We seek the thickness of a film with (110) faces at which GaAs (zinc blende) attains an ionisation energy of 5.166 eV to within 0.005 eV, determining it through r2SCAN calculations in VASP. It should be kept in mind that the available settings are limited to 6, 8, 10.1 and 12.1 Å.

At 12.1 Å, the initial calculation yields 5.154 eV. A value that is too low at the very end of the range leaves only the settings on one side to be tried, and the search accordingly moved to 8 Å, where the result was 5.210 eV. Since the results at 8 Å and 12.1 Å bracket the target, 10.1 Å, lying between them, is tried next and yields 5.166 eV. As this result falls within the tolerance around the target of 5.166 eV, the search stopped at this point.